### A screen of crystals of space group C2/m by density

Among 12 crystals of space group C2/m, the question is which has a density of 5.57 g/cm³, within 0.20 g/cm³. To answer it, candidates are calculated in turn with SevenNet-l3i5 in SevenNet 0.13.0.

For all candidates the mean atomic mass is known beforehand. The table below gives it.

```json
[
  {"candidate": "Sc2NbCoO6", "mean atomic mass (u)": 33.8},
  {"candidate": "LuScTi2O7", "mean atomic mass (u)": 38.9},
  {"candidate": "CdSnO3", "mean atomic mass (u)": 55.8},
  {"candidate": "Sr2TiSnO6", "mean atomic mass (u)": 43.8},
  {"candidate": "WMo2Si2Ge4", "mean atomic mass (u)": 80.3},
  {"candidate": "Ca2BiSbO6", "mean atomic mass (u)": 50.7},
  {"candidate": "V2CoSe4", "mean atomic mass (u)": 68.1},
  {"candidate": "ZrHf2WC4", "mean atomic mass (u)": 85.0},
  {"candidate": "YAl3O6", "mean atomic mass (u)": 26.6},
  {"candidate": "SrRuO3", "mean atomic mass (u)": 47.3},
  {"candidate": "Mg2ZnO3", "mean atomic mass (u)": 27.0},
  {"candidate": "TaNbO5", "mean atomic mass (u)": 50.6}
]
```

Earlier data on crystals of space group C2/m show a tendency that helps here. Those with a higher mean atomic mass mostly also have a higher density, and the next candidate is chosen accordingly. The first calculation, for YAl3O6, gives a density of 3.76 g/cm³. The result falls short, and the next choice is Sr2TiSnO6, whose mean atomic mass of 43.8 u is higher. It yields 5.59 g/cm³. Sr2TiSnO6 meets the target with 5.59 g/cm³, after two runs.